**Finding the strain along [100] under uniaxial stress that gives Ga2TeS2 (I4_1md) a specified uniaxial stress**

For Ga2TeS2 (I4_1md), the strain along [100] under uniaxial stress is sought at which the uniaxial stress equals −1.61 GPa within a tolerance of 0.20 GPa. The calculations are done with WC in GPAW 26.7.0. The settings for which runs can be made are limited to -3, -1.5, +1.5 and +3 %. Values between or beyond these cannot be calculated.

The search begins at −1.5 %, where the result is −0.80 GPa. With the value too high, the choice of the next setting follows from physics: more stretching needs more tensile stress. The run at −3 % gives −1.63 GPa. The target is thus met within the tolerance, and the search concludes after two runs.